Which pressure brings the lattice parameter c of Ti6TaVC4 (Cm) to 5.92 Å, within 0.01 Å, was established by successive r2SCAN calculations with the unnamed plane-wave code. Calculations are available only at 0, 3, 6 and 9 GPa, so the search is confined to these settings.

The value obtained at 0 GPa, the starting point, is 6.04 Å. Because pressure usually shortens the lattice parameters, a result that is too high points to the side of the range where 6 GPa lies, and the run at that setting gave 5.96 Å. A linear estimate based on the two most recent runs places the target near 9.0 GPa, so the next calculation is made at 9 GPa, the closest available setting. It yields 5.93 Å. That result falls within the tolerance, which brought the search to an end.